### Adjustment of pressure to set the minimum direct gap of GeTe (R3m)

Sought: the pressure that gives GeTe (R3m) a minimum direct gap of 0.662 eV ± 0.020 eV. Method: WC. Program: FLEUR. All structures had been relaxed with r2SCAN before these calculations. Calculations are available only at 0, 1.5, 3, 4.5 and 6 GPa.

An initial calculation at 6 GPa gives 0.329 eV. Run 1 was placed at a boundary setting and returned a value below the target. All remaining candidates lie on one side of it. The next run, at 4.5 GPa, returned 0.436 eV. By a linear estimate from the two latest runs, the target lies at about 1.3 GPa. The run is made at 1.5 GPa, the nearest possible setting, and gives 0.658 eV. The deviation from the target 0.662 eV is within the tolerance, so the search stops here.

Below, each run described above appears in the order it was made.

```
pressure (GPa)  minimum direct gap (eV)
6                                 0.329
4.5                               0.436
1.5                               0.658
```